The aim was to find the share of Si replaced by In at which the lattice parameter b of Mo2Si3Ge (Amm2) reached 4.6521 Å, within 0.0030 Å. Calculations with SevenNet-0 in SevenNet were used. Runs were possible only at 0, 5.56, 8.33 and 16.67 %.

At 0 %, the first run gave 4.6275 Å.

Since the opening run sat at the edge of the available settings and came out too low, only one direction was left to search. 5.56 % followed and returned 4.6476 Å.

The value approached the target without reaching it, so 8.33 % was tried next. It returned 4.6602 Å.

The search ended without a match. Neighbouring settings 5.56 % and 8.33 % bracketed 4.6521 Å, yet both missed the tolerance. 5.56 % came nearest with 4.6476 Å, and a straight line between the two results crossed the target near 6.5 %.